The task is to find, among 14 crystals that contain iron, one whose density is 7.484 g/cm³ within 0.200 g/cm³. The density comes from PBEsol calculations in VASP, run for one candidate at a time. Every candidate has a known mean atomic mass, shown in the following table.

```
candidate	structure	mean atomic mass (u)
FeAg2GeTe4	I-42m	106.8
Nb4Fe3RuSb4	P-43m	93.9
FeNiAs	P-62m	63.2
Fe3S4	Fd-3m	42.3
FeHSe2	Cmcm	53.7
FeCo2Pd	P4/mmm	70.0
FeCo2Si6	P-3m1	38.0
BaFe2P2	I4/mmm	62.2
SrFeAgO3	P2/m	49.9
GaFe6Ge2	P-62m	61.1
Li2FeSe3	Cmc2_1	51.1
Fe2Ni3Pt3	P4mm	109.1
CaHfFe2O6	R32	42.6
GdFe2Si2	I4/mmm	65.0
```

Earlier results for crystals that contain iron show that those with a higher mean atomic mass mostly have a higher density. That guides the choice of the next candidate.

1. The first candidate is CaHfFe2O6, with a density of 6.960 g/cm³.
2. Since the value falls short, a candidate with a higher mean atomic mass comes next. That is SrFeAgO3 (49.9 u), which gives 5.725 g/cm³.
3. The result for SrFeAgO3 moved away from the target, against the rule of thumb, so the mean atomic mass is not all that matters here. The search goes on. To bring the value up, the next candidate has a higher mean atomic mass: GdFe2Si2 (65.0 u). The result is 7.369 g/cm³.

The value is acceptably close to 7.484 g/cm³, which makes this crystal the answer.